## Selection by band gap among crystals that contain aluminium

Target for this search: a band gap of 1.444 eV, within 0.100 eV, among 12 crystals that contain aluminium. The candidates are calculated one by one with MS2 in GPAW 26.7.0. The geometries were not relaxed in these calculations but taken from an earlier relaxation with PBE.

For all candidates, the mean atomic mass is available in advance. The values are as follows.

```
candidate          mean atomic mass (u)
Al3As2P (P3m1)                       44
AlAgTe2 (I-42d)                      98
AlGaInAs3 (Imm2)                     73
AlGa2BN4 (Cm)                        29
AlGaIn2O6 (P-6m2)                    42
AlGa2N3 (Cm)                         35
Y4AlN5 (C2/m)                        45
Al3InAs2P2 (Pmm2)                    51
AlGaBiP (Pm)                         84
Al3GaAu2 (Pmmm)                      91
AlInO3 (R3c)                         38
Al3SbP2 (Imm2)                       44
```

The choice is guided by a trend seen in earlier results for crystals that contain aluminium: where the mean atomic mass is higher, the band gap is mostly smaller. The search began with AlGa2BN4. Its band gap came out as 2.840 eV. As the value is too high, the search moved to a higher mean atomic mass, choosing AlGaInAs3 (73 u). The calculation gave 0.716 eV. The straight line through the two latest results met the target at a mean atomic mass of about 58 u, and Al3InAs2P2, at 51 u, was the nearest candidate left. It gave 1.425 eV. This identifies the crystal in question, and no further candidates were examined.